Tuning the mean nearest-neighbour distance of Ta (bcc) by shear strain between [001] and [110]

We run VASP 6.6.1 with r2SCAN+rVV10 at several values of the shear strain between [001] and [110] until the mean nearest-neighbour distance of Ta (bcc) lies within 0.0030 Å of 2.8381 Å. Runs are possible only at 0, +1.12, +2.25 and +3.38 %, and the search therefore stays within this set.

Starting at +3.38 %, we find 2.8139 Å. With the first setting at the edge of the range and its value too low, the search has only one direction to go. It proceeds to +1.12 %, which gives 2.8443 Å. The runs at +1.12 % and +3.38 % enclose the target. We place the next run at +2.25 % and get 2.8291 Å. Neither +1.12 % nor +2.25 % gives a result within the tolerance, although the target of 2.8381 Å lies between them and no setting exists in between. The closer of the two is +1.12 % with 2.8443 Å. Drawing a straight line between both results, we estimate +1.6 %.

The table below lists all runs described above, in the order in which we make them.

```
strain (%)  mean nearest-neighbour distance (Å)
3.38                                     2.8139
1.12                                     2.8443
2.25                                     2.8291
```